The question was which of these 13 crystals of space group P4mm that contain ruthenium reaches a longitudinal speed of sound of 4.803 km/s, give or take 0.070 km/s. I worked through them one by one with MACE-MPA-0 in MACE 0.3.16. From earlier calculations, the volume per atom of each candidate is already known:

```
candidate    volume per atom (Å³)
Al5Co2PtRu2                 13.01
SrZrRu2Si2                  20.37
HfTaNbRu3                   16.43
TaCo3Ru3Mo                  13.37
MnNi9PtRu                   11.83
NiRuSiGe                    12.66
KLaTiRuO6                   12.48
TaAl3Ru2                    14.64
SrTiRu2Si2                  20.06
AlCdCoRu                    14.56
TiTaNbRu3                   15.60
NbAlNiRu                    14.29
ZrTaNbRu3                   16.73
```

For crystals of space group P4mm that contain ruthenium, previous results suggest that a larger volume per atom tends to mean a lower longitudinal speed of sound, and I picked candidates accordingly.

I began with Al5Co2PtRu2 and found a longitudinal speed of sound of 6.267 km/s. That was too high. I tried SrTiRu2Si2 next, with a volume per atom of 20.06 Å³, which is larger, and found 4.430 km/s. As the last result was too low, the search moved to a smaller volume per atom and took ZrTaNbRu3 (16.73 Å³), giving 4.843 km/s. That makes this the crystal I was after, matching 4.803 km/s closely enough.